### Titanium-doped crystals with a prescribed maximum gap near the Fermi level

The target is a maximum gap near the Fermi level of 1.277 eV, within 0.100 eV, among 14 titanium-doped crystals. Each candidate is calculated in turn with r2SCAN, using the unnamed plane-wave code. From earlier calculations, the distance to the site's neighbours of every candidate is already known:

```
candidate	crystal structure	defect	mean distance to neighbours (Å)
Ta2O5	Cmmm	Ti-doped, +0.8% biaxial strain in the (001) plane, cell of 42 atoms	2.00
LuVO4	I4_1/a	Ti-doped, cell of 24 atoms	1.83
InCd2AgS4	I-42m	Ti-doped, cell of 40 atoms	2.36
Mg2SiSnO6	R3	Ti-doped, cell of 40 atoms	1.98
YScInN3	Imm2	Ti-doped, cell of 54 atoms	2.23
Mg2AlAgTe4	I-42m	Ti-doped, cell of 40 atoms	2.70
Sc3AlN4	R-3m	Ti-doped, cell of 32 atoms	2.14
ZnSnP2	I-42d	Ti-doped, cell of 40 atoms	2.40
AlGa2InAs4	P-4m2	Ti-doped, cell of 32 atoms	2.52
Ca2VO3	C2/m	Ti-doped, cell of 48 atoms	2.22
Ta3NbN4O4	Cm	Ti-doped, cell of 48 atoms	2.03
In2Si2O7	C2/m	Ti-doped, cell of 44 atoms	2.08
Ba2LaTaO6	R-3	Ti-doped, cell of 40 atoms	1.98
AlBiO3	R3c	Ti-doped, cell of 40 atoms	2.18
```

Earlier results for titanium-doped crystals show that those with a larger distance to the site's neighbours mostly have a smaller maximum gap near the Fermi level. This guides the choice among the candidates.

Ti-doped In2Si2O7 comes first. Its maximum gap near the Fermi level is 3.311 eV.

Since the result exceeds the target, Ti-doped AlGa2InAs4 follows, its distance to the site's neighbours being larger at 2.52 Å. The result is 0.334 eV.

The value is below the target. A candidate with a smaller distance to the site's neighbours, Ti-doped InCd2AgS4 at 2.36 Å, gives 1.256 eV.

The search ends here, since this crystal meets the target of 1.277 eV.